# Matching a wanted minimum direct gap across crystals of space group R3m

Among 8 crystals of space group R3m, we look for one with a minimum direct gap of 1.86 eV, to within 0.06 eV. Candidates are calculated one after another with PBEsol in GPAW. Before these calculations, all structures were relaxed with a different method, rev-vdW-DF2. The table below lists the mean atomic mass of every candidate, known beforehand.

```
candidate  mean atomic mass (u)
GeBiSbTe4                 130.5
SrPbPI                    113.2
WS2                        82.7
SrPbAsI                   124.2
GeS                        52.3
HgPbSeS                   129.7
BN                         12.4
SrPbSbI                   135.9
```

Guide for the search: in earlier results for crystals of space group R3m, a higher mean atomic mass mostly came with a smaller minimum direct gap. Starting with BN, the minimum direct gap comes out as 4.61 eV. Above the target: the next choice is SrPbPI, with a higher mean atomic mass of 113.2 u, giving 1.56 eV. The result is too low. With a lower mean atomic mass of 82.7 u, WS2 is next and gives 1.87 eV. That meets the tolerance. The search ends here after three runs.